Which of the crystals of space group Cm has the wanted minimum direct gap

We have 11 crystals of space group Cm. We want one whose minimum direct gap is 2.3 eV, give or take 0.1 eV. Candidates are calculated one by one with r2SCAN in VASP 6.6.1. Each candidate's volume per atom is already known from earlier work. Here they are.

| candidate | volume per atom (Å³) |
|---|---|
| Zn2Cd3HgSe6 | 26.87 |
| AlInAsP | 24.17 |
| Y3AlN4 | 15.73 |
| Sc4AsN3 | 17.15 |
| Sc5InN6 | 13.70 |
| Zr2HfSiO8 | 12.79 |
| Sn8Pb2Te5Se5 | 31.02 |
| Ge2As2Te3S2 | 27.62 |
| Rb3TaNb2O9 | 13.73 |
| BeCd4Te3Se2 | 29.80 |
| Si7Sn9 | 28.15 |

For crystals of space group Cm, earlier results link volume per atom and minimum direct gap. Where the volume per atom is larger, the minimum direct gap is mostly smaller. That steers the search.

Our first choice is Ge2As2Te3S2. The calculation gives 0.4 eV. That is too low. So we pick a crystal with a smaller volume per atom: Sc4AsN3, whose volume per atom is 17.15 Å³. It gives 1.8 eV. Drawing a straight line through the last two results suggests a volume per atom of about 13.41 Å³. Next is Sc5InN6, which comes nearest with 13.70 Å³. It returns 2.3 eV. That is the crystal we wanted. It took three runs.